**A search over the share of Ge replaced by Si for the mean nearest-neighbour distance of GeSnO4 (I4_1md)**

Using PBE as run in VASP, calculations are performed for GeSnO4 (I4_1md) at several values of the share of Ge replaced by Si until its mean nearest-neighbour distance lies within 0.006 Å of 1.879 Å. Only the settings 0, 25, 50, 75 and 100 % are available for the runs.

Starting at 0 %, the calculation returns 1.933 Å.

The search began at one of the two extreme settings, and the value obtained there was too high. This leaves only the settings on a single side as options, and 25 % was run next. It gave 1.904 Å.

A straight line through the last two results reaches the target at about 47 %. The nearest available setting is 50 %, which gives 1.876 Å.

This is within the tolerance, and the search ends here after three runs.